Target shear modulus: a search through crystals of space group P2/m

Calculations with SevenNet-l3i5+D3(BJ) in SevenNet 0.13.0 were run on 9 crystals of space group P2/m, one at a time, to find one whose shear modulus reached 27 GPa within 5 GPa.

Known from previous calculations, the mean nearest-neighbour distance of the candidates was as follows.

```
candidate  mean nearest-neighbour distance (Å)
Si2GeSnO8                                 1.82
Sc5AlN6                                   2.18
TiPtS4                                    2.40
Bi4Se3S3                                  2.82
RbY2AgF8                                  2.30
AlInCu2O4                                 1.90
AlGaCu2O4                                 1.88
Sc5GaN6                                   2.21
Sc5InN6                                   2.24
```

For crystals of space group P2/m, earlier results showed mean nearest-neighbour distance and shear modulus moving in opposite directions: where the mean nearest-neighbour distance was larger, the shear modulus was mostly lower. The candidates were chosen accordingly.

The first crystal calculated was Sc5AlN6, with a result of 138 GPa.

Too high, so a crystal with a larger mean nearest-neighbour distance was taken next: Bi4Se3S3 (mean nearest-neighbour distance 2.82 Å). It gave 15 GPa.

Too low, so a crystal with a smaller mean nearest-neighbour distance was taken next: TiPtS4 (mean nearest-neighbour distance 2.40 Å). It gave 28 GPa.

That matched the target of 27 GPa within the tolerance, and the search among crystals stopped here.